Calculations with PET-OMat-S in UPET were made, one candidate at a time, to find which of 11 crystals of space group Fmmm reached a Debye temperature of 304 K, within 6 K. The search made use of the mean atomic mass, known for every candidate, as listed in the following table.

```
candidate  mean atomic mass (u)
Mn2Fe3Co7                  57.5
Fe4Ni                      56.4
Ta2WMo2                   147.5
Ti2W5                     145.0
Al2Ni3Pt3                 101.9
CoRuB                      56.9
W6Mo                      171.3
Co7Pd                      64.9
MnCo2                      57.6
Pd3PtS4                    80.3
NbW6                      170.8
```

For crystals of space group Fmmm, a higher mean atomic mass had mostly coincided with a lower Debye temperature in earlier results, so candidates were selected with this in mind. The first candidate was Fe4Ni, whose Debye temperature came out as 397 K. The result was too high. A candidate with a higher mean atomic mass was therefore chosen, Al2Ni3Pt3 at 101.9 u, and it gave 361 K. Since the result was too high, the next candidate was chosen with a higher mean atomic mass. This was Ti2W5 (145.0 u), which gave 303 K. The search therefore ended with this crystal, which came within the tolerance of the target.